We sought to identify which of 9 crystals that contain aluminium has a minimum direct gap of 1.616 eV, to within 0.080 eV, by calculating the minimum direct gap of one candidate at a time with LDA in Quantum ESPRESSO. The crystal structures used in these calculations had previously been relaxed with PBEsol. The mean atomic mass of every candidate is known in advance and is given in the following table.

```
candidate          mean atomic mass (u)
Al2GaN3 (P3m1)                    27.62
AlBiO3 (R3c)                      56.79
AlBSbAs (R3m)                     58.62
Al4AsP3 (P-4m2)                   34.47
AlGaAg2O4 (C2/m)                  47.06
LaAlO3 (P3m1)                     42.78
ScAlO3 (R3m)                      23.99
Al2GaInP4 (I-42m)                 45.30
Al2InN3 (Cc)                      35.13
```

The selection relied on a trend seen in earlier results for crystals that contain aluminium, in which a higher mean atomic mass usually accompanies a smaller minimum direct gap. The search started with AlGaAg2O4, yielding 1.145 eV. The result lies below the target. The next candidate, LaAlO3, has a lower mean atomic mass (42.78 u) and gave 2.620 eV. A straight line through the last two results places the target at a mean atomic mass of about 45.69 u. Of the remaining candidates, Al2GaInP4 (45.30 u) comes closest, and it gave 1.615 eV. As the value lies within the tolerance, this is the crystal sought, found after three runs.